# A search over strain along [100] under uniaxial stress for a chosen density of PtIrSi2 (Pmn2_1)

To find the strain along [100] under uniaxial stress at which PtIrSi2 (Pmn2_1) had a density of 12.584 g/cm³, within 0.004 g/cm³, a series of r2SCAN calculations was run in the unnamed code. The calculations were restricted to the settings -0.5, 0, +0.5 and +1 %, and no other values were accessible.

At 0 %, the first run gave 12.612 g/cm³. At this stage the result was too high. It is known that stretching a crystal usually lowers its density, so the search moved to +0.5 %. There the value was 12.584 g/cm³. That value was close enough to 12.584 g/cm³, and no further runs were made. In total the search took two runs.